Which of 9 crystals of space group P3m1 has a maximum zone-centre phonon frequency without LO shift of 674.7 cm⁻¹, within 20.0 cm⁻¹? We calculate the maximum zone-centre phonon frequency without LO shift one candidate at a time with MACE-MPA-0 in MACE. For each candidate, the volume per atom from earlier calculations is as follows.

```
candidate,volume per atom (Å³)
TaV4CN4,9.38
MgZnHgS3,23.49
AlInBN3,10.66
In4SbAsN2,23.49
Zr2NbAl3N6,10.27
LiMgGa2Ge2,18.81
LaGdSeO2,19.61
Cd2Hg2TeS3,29.25
Ti3Al2Mo3C4,12.33
```

Among crystals of space group P3m1, a larger volume per atom has mostly gone with a lower maximum zone-centre phonon frequency without LO shift in earlier results. We use that to guide the choice.

To start, we calculate AlInBN3 and get 1081.6 cm⁻¹.

The value lies above the target, and LaGdSeO2, whose volume per atom of 19.61 Å³ is larger, is tried next. The result is 380.5 cm⁻¹.

Below the target. Ti3Al2Mo3C4 has a smaller volume per atom, 12.33 Å³, and gives 662.4 cm⁻¹.

With that, the crystal we were after is found, after three runs.